Target: a uniaxial stress of 2.00 GPa for WMoTe2Se2 (Pm), within 0.30 GPa. The setting varied is strain along [100] under uniaxial stress, and each run uses rev-vdW-DF2 in VASP. Calculations are restricted to -2, -1, +1 and +2 %, with no values in between.

At -2 %, the first result is -3.08 GPa. -1 % is chosen next because the value is too low and more stretching needs more tensile stress. It gives -1.54 GPa. From the last two runs, a linear estimate places the target at roughly +1.3 %. The run at +1 %, the nearest setting, yields 1.44 GPa. Moving on in the same direction to +2 % gives 2.83 GPa. Neither +1 % nor +2 %, adjacent among the available settings, lands within the tolerance of the target value, though 2.00 GPa lies between their results. Closest: +1 %, giving 1.44 GPa. Interpolating linearly gives roughly +1.4 %.